The task was to identify which of 15 crystals of space group Pmm2 that contain phosphorus has a band gap of 1.35 eV within 0.05 eV. The band gap was computed successively for individual candidates with LDA in GPAW 26.7.0. Structural relaxation had been carried out beforehand using PBE. The mean atomic mass of each candidate is already known and is listed below.

| candidate | mean atomic mass (u) |
|---|---|
| Al2In2Sb2AsP | 79 |
| AlSb3As2P2 | 76 |
| Ga6AsP5 | 54 |
| VRe3P4 | 92 |
| Al4Sb2AsP | 57 |
| Nb3VP4 | 57 |
| Al3SbAsP3 | 46 |
| Al3InAsP3 | 45 |
| In4As3P | 89 |
| Al6SbP5 | 37 |
| Al2In2SbAs2P | 73 |
| Al5GaP6 | 33 |
| Al5GaAsP5 | 36 |
| GaInSbP | 84 |
| Al3InAs3P | 56 |

Earlier results establish a tendency within crystals of space group Pmm2 that contain phosphorus: those with a higher mean atomic mass mostly have a smaller band gap. The candidates were chosen with this in mind. For Ga6AsP5, the first candidate, the calculation yields 1.10 eV. As the result falls short of the target, we turned to a crystal with a lower mean atomic mass, namely Al3SbAsP3 (46 u), which yields 0.00 eV. The result for Al3SbAsP3 runs counter to the rule of thumb, and the mean atomic mass therefore cannot be the only consideration. To raise the result, we selected a crystal with a lower mean atomic mass: Al5GaP6, at 33 u. Its calculation yields 1.48 eV. Linear estimation from the two most recent results points to a mean atomic mass of about 34 u. Among the remaining crystals, Al5GaAsP5, with 36 u, is closest and gave 1.33 eV. This agrees with the target of 1.35 eV within the tolerance, so this crystal is the one sought, identified after four runs.